The question is which biaxial strain in the (0001) plane brings the mean nearest-neighbour distance of ZnCoO2 (P3m1) to 2.005 Å, within 0.001 Å. Calculations with PET-OMat-S in UPET answer it. Runs are available only at -0.75, 0, +0.75 and +1.5 %.

The first run, at 0 %, gives 2.001 Å. Current result: too low. Because stretching a crystal usually moves its atoms apart, the search moves to +1.5 %. Result: 2.008 Å. A straight line through the last two runs reaches the target at about +0.86 %. The nearest available setting, +0.75 %, gives 2.005 Å. This meets the target of 2.005 Å within tolerance, so no further runs are needed.